Calculations with HSE06@PBE in GPAW 26.7.0 were run on 12 crystals of space group P-3m1, one at a time, to find one whose band gap reached 1.403 eV within 0.050 eV. The calculations started from structures already relaxed with rev-vdW-DF2. Listed below is the mean atomic mass of each candidate, known in advance.

| candidate | mean atomic mass (u) |
|---|---|
| Pb2Bi2Se5 | 136 |
| W2Te3Se | 138 |
| GeBi2Sb2Te7 | 136 |
| GeBi2Sb2S7 | 80 |
| ZrPtS4 | 69 |
| WMoS4 | 68 |
| Lu2Ge2Te5 | 126 |
| ZrSnS4 | 56 |
| CdGe2Br6 | 82 |
| WMoSe4 | 99 |
| Ga2Cd2O5 | 49 |
| WMoO4 | 57 |

Earlier results for crystals of space group P-3m1 showed that those with a higher mean atomic mass mostly had a smaller band gap. This guided the choice of candidates.

1. The search began with ZrSnS4. Result: 1.771 eV.
2. Result too high. Moved to a higher mean atomic mass with GeBi2Sb2S7 (80 u): 0.857 eV.
3. From a straight line through the last two points, the target lay at a mean atomic mass of about 66 u. WMoS4, at 68 u, was the closest match left, and it gave 1.392 eV.

Its result lay within the tolerance, so this was the crystal looked for. The search ended after three runs.